### Crystals that contain lead: selection by elastic constant C33

This entry seeks a crystal with an elastic constant C33 of 273.7 GPa, within 6.0 GPa, among 14 crystals that contain lead. Each candidate is calculated in turn with PET-MAD-S 1.6, using UPET. Values of the volume per atom from earlier calculations are given for each candidate in the table below.

\begin{tabular}{lrr}
\hline
candidate & structure & volume per atom (Å³) \\
\hline
Pd2Pb3 & P-3m1 & 24.017 \\
Cs2SnPbI6 & P4/mmm & 49.716 \\
Zn2Pb2As3P & R3m & 25.966 \\
HgPbSeS & P3m1 & 32.775 \\
HgPbSeS & R3m & 25.155 \\
Ge3SnPb4 & R3m & 33.722 \\
Ge5Pb3 & R3m & 28.851 \\
Ba2ZrPbO6 & P4/mmm & 15.347 \\
Lu6ZnPbC2 & P4/mmm & 20.905 \\
Mg2PbP2 & P-4m2 & 22.185 \\
BaAlPb & P-6m2 & 33.823 \\
SnPb2TeS2 & P3m1 & 28.663 \\
ZrAuPb2 & P4/nmm & 23.667 \\
GePb5C4 & R3m & 21.238 \\
\hline
\end{tabular}

Within crystals that contain lead, earlier work shows that a lower elastic constant C33 is mostly found together with a larger volume per atom, and candidates are chosen accordingly.

Starting with Lu6ZnPbC2, one obtains 197.4 GPa. With the result below the target, Ba2ZrPbO6 follows, having a volume per atom of 15.347 Å³, which is smaller. Its result is 272.8 GPa. With the target of 273.7 GPa met within the tolerance, the search ends here, after two runs, with this crystal.